This section searches 12 crystals of space group P-62m that contain phosphorus for a bulk modulus of 125.72 GPa, with a tolerance of 8.00 GPa. The calculations use SevenNet-l3i5 in SevenNet 0.13.0 and proceed candidate by candidate. The mean nearest-neighbour distance of each candidate has been calculated before. The table that follows reports these results.

| candidate | mean nearest-neighbour distance (Å) |
|---|---|
| Ti4P2C | 2.24 |
| ZrZnP | 2.61 |
| Rb2KTi3P3Br6 | 2.68 |
| Ta2NbP3 | 2.54 |
| RbK2Ti3P3Br6 | 2.67 |
| ZrFeP | 2.48 |
| W6P5N | 2.35 |
| ZrNiP | 2.47 |
| ZrCoP | 2.47 |
| Ru2P | 2.28 |
| ZrCuP | 2.52 |
| MnCoP | 2.26 |

Among crystals of space group P-62m that contain phosphorus, a larger mean nearest-neighbour distance has in earlier results mostly gone together with a lower bulk modulus. The search draws on this tendency.

1. Starting with Ru2P, we obtain 251.96 GPa.
2. This is too high, so a crystal with a larger mean nearest-neighbour distance comes next. It is Ta2NbP3, with a mean nearest-neighbour distance of 2.54 Å, and it gives 199.10 GPa.
3. The result exceeds the target. We therefore turn to Rb2KTi3P3Br6, whose mean nearest-neighbour distance of 2.68 Å is larger. Its value is 35.79 GPa.
4. The straight line through the previous two results points to a mean nearest-neighbour distance of about 2.60 Å. The nearest candidate left is ZrZnP, whose mean nearest-neighbour distance is 2.61 Å. The result is 126.00 GPa.

This meets the target of 125.72 GPa within the tolerance. The crystal sought has been found after four runs.